**A crystal with the wanted change in volume per atom among point defects in crystals that contain selenium**

Question: which of 12 point defects in crystals that contain selenium has a change in volume per atom of 2.133 %, within 0.200 %? The change in volume per atom is calculated for one candidate at a time, with SevenNet-0+D3(BJ) in SevenNet. From previous calculations, the distance to the site's neighbours of each candidate is listed below.

| candidate | crystal structure | defect | mean distance to neighbours (Å) |
|---|---|---|---|
| WMoSe4 | P-6m2 | P-doped, −1.6% biaxial strain in the (0001) plane, cell of 24 atoms | 2.4297 |
| Ga4TeSeS2 | P3m1 | Sb-doped, cell of 32 atoms | 2.6156 |
| Al4Se3S | P3m1 | 11.1% As | 2.3890 |
| In4TeSe2S | P3m1 | P-doped, cell of 32 atoms | 2.5084 |
| ZrHf2Se4S2 | Cm | N-doped, cell of 27 atoms | 2.0570 |
| HfSnSe2S2 | P3m1 | F-doped, cell of 24 atoms | 2.2942 |
| GaIn3Se3S | P3m1 | P-doped, cell of 32 atoms | 2.5369 |
| ZrHfSe3S | P3m1 | Te-doped, cell of 24 atoms | 2.8623 |
| GaInTeSe | R3m | N-doped, +1% biaxial strain in the (0001) plane, cell of 28 atoms | 1.9697 |
| Cd3HgTe2Se2 | Pmm2 | 25% As, −1% biaxial strain in the (001) plane | 2.5810 |
| ZrSe2 | CdI2 type | Sb-doped, +0.75% biaxial strain in the (0001) plane, cell of 27 atoms | 2.9126 |
| SnSe2 | CdI2 type | Sb-doped, cell of 27 atoms | 2.7761 |

Choice of candidate uses a trend from earlier results: among point defects in crystals that contain selenium, those with a larger distance to the site's neighbours mostly have a larger change in volume per atom.

First candidate: P-doped In4TeSe2S, with a change in volume per atom of −1.406 %.

The result lies below the target. The next candidate therefore has a larger distance to the site's neighbours: Sb-doped ZrSe2, at 2.9126 Å, which gives 2.170 %.

Close enough to 2.133 %, so this crystal is the answer. Stopped after two runs.